At which biaxial strain in the (001) plane does the density of Cu2HgSnSe4 (I-42m) reach 6.167 g/cm³, within 0.008 g/cm³? Calculations with PET-OMat-S in UPET 0.3.1 answer this. Runs can only be done at -2, -1, 0, +1 and +2 %. Nothing in between is available.

The search begins at 0 %, with a result of 6.207 g/cm³.
The value so far is too high. Since stretching a crystal usually lowers its density, the next run moves to +1 %, which gives 6.170 g/cm³.
This lies within the tolerance, and the search ends.